### Screening crystals that contain niobium for a given density of states near the Fermi level

We search 11 crystals that contain niobium for a density of states near the Fermi level of 0.7 states/eV per atom, allowing 0.1 states/eV per atom. The density of states near the Fermi level of each candidate is computed separately with r2SCAN in GPAW. For every candidate, the mean atomic mass is known beforehand and given below.

| candidate | mean atomic mass (u) |
|---|---|
| Nb3MoN4 (Pmm2) | 53.8 |
| NbMo (Cmmm) | 94.4 |
| Nb5W3 (Cmm2) | 127.0 |
| NbMo3 (P2_1/m) | 95.2 |
| Nb3MoN4 (P-6m2) | 53.8 |
| Nb2VN3 (R32) | 46.5 |
| Ta3NbN4 (P3m1) | 86.5 |
| Ta4NbN5 (P-6m2) | 88.7 |
| TiTaNbN3 (Amm2) | 60.6 |
| NbW2Si5Ge (Cm) | 74.8 |
| HfNb3Mo2C3 (P3m1) | 76.1 |

Among crystals that contain niobium, a higher mean atomic mass has mostly gone with a higher density of states near the Fermi level in earlier results, and the search uses this as a guide. The calculation for Nb3MoN4 (P-6m2), the first candidate, yields a density of states near the Fermi level of 0.3 states/eV per atom. Since the value is below the target, we turn to Ta4NbN5, with a higher mean atomic mass of 88.7 u. It returns 0.0 states/eV per atom. The result for Ta4NbN5 moved away from the target, against the rule of thumb, so the mean atomic mass is not all that counts. The search continues. Since the value is below the target, we turn to Nb5W3, with a higher mean atomic mass of 127.0 u. It returns 0.9 states/eV per atom. Since the value is above the target, we turn to NbMo3, with a lower mean atomic mass of 95.2 u. It returns 0.7 states/eV per atom. This is within the tolerance, so this crystal is the one sought.